# Determination of the strain along [111] under uniaxial stress at which ZnAg (CsCl type) attains a specified volume per atom

The strain along [111] under uniaxial stress at which the volume per atom of ZnAg (CsCl type) reaches 15.68 Å³, within 0.01 Å³, is sought. It is determined by calculations with r2SCAN in the unnamed plane-wave code. Only the settings -1, 0, +1 and +2 % can be used for runs.

At -1 %, a value of 15.44 Å³ is obtained. The current value being too low, the next setting is taken on the side indicated by the fact that stretching a crystal usually gives it more volume. At 0 %, 15.51 Å³ is found. A linear estimate from the last two results places the target near +2.4 %. The closest setting available is +2 %, which yields 15.68 Å³. With this result inside the tolerance, the search is complete after three runs.